**Share of Zn replaced by Al needed for a chosen lattice parameter a in ZnTe (zinc blende)**

The aim here is to find the share of Zn replaced by Al at which ZnTe (zinc blende) has a lattice parameter a of 6.1952 Å, give or take 0.0010 Å. Each run uses MACE-MPA-0 in MACE. The available settings are limited to 0, 3.7, 6.25 and 12.5 %.

The first run, at 0 %, gives 6.2051 Å. Run one used an extreme setting, and its value was too high. That leaves settings on one side only, and 3.7 % comes next, giving 6.1994 Å. The last two runs, joined by a straight line, suggest about 6.4 %. At 6.25 %, the nearest setting on offer, the result is 6.1955 Å. This result is within tolerance, and the search is done.